Finding the biaxial strain in the (0001) plane that gives ScAlGa2O6 (R3) the wanted minimum direct gap

For ScAlGa2O6 (R3), I look for the biaxial strain in the (0001) plane that brings the minimum direct gap to 4.30 eV, with a tolerance of 0.04 eV. Each run is a PBEsol calculation in Quantum ESPRESSO 7.5. I can only run the calculation at the following settings: -3, -2, -1 and 0 %.

The first run, at 0 %, gives 4.21 eV. My first run used a setting at the end of the range, and its value came out too low. Only settings on one side remain, so I try -1 % next, which gives 4.42 eV. Between the neighbouring settings -1 % and 0 % the result passes 4.30 eV, but neither of them comes within the tolerance. Of the two, 0 % is closer, giving 4.21 eV. If I draw a straight line between them, it meets the target at roughly -0.4 %.